The aim was to find the biaxial strain in the (001) plane at which the volume per atom of Cr3Rh (Pm-3n) reached 12.034 Å³, within 0.010 Å³. This was answered with PBEsol calculations in the unnamed code. No runs were possible between or beyond the listed settings, which were -1, -0.5, 0, +0.5 and +1 %.

The run at 0 % came first and gave 11.953 Å³. The next setting, +1 %, was chosen on the side indicated by the fact that stretching a crystal usually gives it more volume, as the value so far was too low. It gave 12.104 Å³.

From the last two runs, a linear estimate pointed to about +0.54 %. At +0.5 %, the nearest setting available, the result was 12.028 Å³. This was within the tolerance, and the search ended after three runs.